Task: find the biaxial strain in the (001) plane that brings the density of Fe4CoNi2Pd (Amm2) to 8.795 g/cm³. The result may deviate by 0.020 g/cm³. We compute with PET-OMat-S in UPET 0.3.1. Only the following settings can be computed: 0, +1.5, +3 and +4.5 %.

The first run is at +3 %. It gives 8.479 g/cm³. The value so far is too low. We know that stretching a crystal usually lowers its density. The next setting is therefore +1.5 %. It gives 8.631 g/cm³.

A linear estimate puts the target at about -0.1 %. The closest setting we can use is 0 %. This yields 8.784 g/cm³. This is within the tolerance. The search ends.